At which biaxial strain in the (0001) plane does the band gap of Al3SbAs2 (P3m1) come to 0.599 eV, within 0.040 eV? I answered this with calculations using GLLB-SC in GPAW. The crystal structures had been relaxed with PBE before these calculations. Only -4.5, -3, -1.5 and 0 % can be used as settings.

A first run at −3 % results in 0.976 eV. Because the result is too high and a single point gives no direction, the next run was at −4.5 %. It yields 0.574 eV.

That is close enough to the target of 0.599 eV, and no further runs were needed. An interpolation between the runs places exactly 0.599 eV at about −4.41 %.